### Which of the crystals that contain tellurium has the required maximum zone-centre phonon frequency without LO shift

Target: a maximum zone-centre phonon frequency without LO shift of 195 cm⁻¹, within 10 cm⁻¹. Candidates: 13 crystals that contain tellurium. Method: SevenNet-l3i5 in SevenNet, one crystal per run.

For each candidate the mean atomic mass is known in advance. The values are as follows.

```
candidate    structure  mean atomic mass (u)
Re3MoTe4S4         R3m                107.77
YInTeSe           Ima2                102.57
Cd4Hg2TeSe5       P3m1                114.44
Na6Te2ClO8F      Fm-3m                 31.98
NiTe         NiAs type                 93.15
LiAlTe2           R-3m                 72.28
MgZnCd2Te4        P3m1                103.11
Hg4TeSe3          Cmmm                145.86
Hg5Te4Se         I-4m2                159.23
Mg4TeSeS2         P3m1                 45.99
Mg4Te3Se          P3m1                 69.87
Mg2Zn3TeSe4        R3m                 68.82
CrNiTe2           Imm2                 91.47
```

Earlier results for crystals that contain tellurium show that those with a higher mean atomic mass mostly have a lower maximum zone-centre phonon frequency without LO shift. We use this to guide the choice of the next candidate.

First up is LiAlTe2, with a calculated maximum zone-centre phonon frequency without LO shift of 253 cm⁻¹.

To bring the value down toward the target, we try a higher mean atomic mass. CrNiTe2, at 91.47 u, gives 209 cm⁻¹.

According to a straight line through the two most recent results, the target corresponds to a mean atomic mass of about 97.58 u. The candidate closest to this value is NiTe, with 93.15 u, and it produces 228 cm⁻¹.

The rule of thumb failed for NiTe, whose result moved away from the target. Mean atomic mass is only part of the picture, and the search goes on. Since the value is too high, the next choice is YInTeSe, whose mean atomic mass of 102.57 u is higher. It yields 199 cm⁻¹.

This crystal falls within the tolerance of the target, so the search ends with it.